This search covers 11 crystals of two elements. The goal is a longitudinal speed of sound of 4.756 km/s, within 0.100 km/s. Candidates are calculated one at a time with PET-OMat-S+D3(BJ) in UPET. Each candidate comes with a known mean atomic mass. Here are the values.

\begin{tabular}{lr}
\hline
candidate & mean atomic mass (u) \\
\hline
Mg3P2 (P-3m1) & 26.97 \\
CdTe (wurtzite) & 120.00 \\
AlF3 (R-3c) & 20.99 \\
InSb (wurtzite) & 118.29 \\
GaF3 (R-3c) & 31.68 \\
BaS (rock salt) & 84.70 \\
BaO (rock salt) & 76.66 \\
AlP (R-3m) & 28.98 \\
SnO2 (Pbcn) & 50.24 \\
InP (R-3m) & 72.90 \\
InF3 (R-3c) & 42.95 \\
\hline
\end{tabular}

Earlier results for crystals of two elements show a trend. Those with a higher mean atomic mass mostly have a lower longitudinal speed of sound. We use this to choose the next candidate. Mg3P2 is calculated first. Its longitudinal speed of sound is 6.864 km/s. The last result is too high. We therefore try BaO, whose mean atomic mass of 76.66 u is higher. This gives 4.713 km/s. The result is close enough to the target. This crystal is the answer.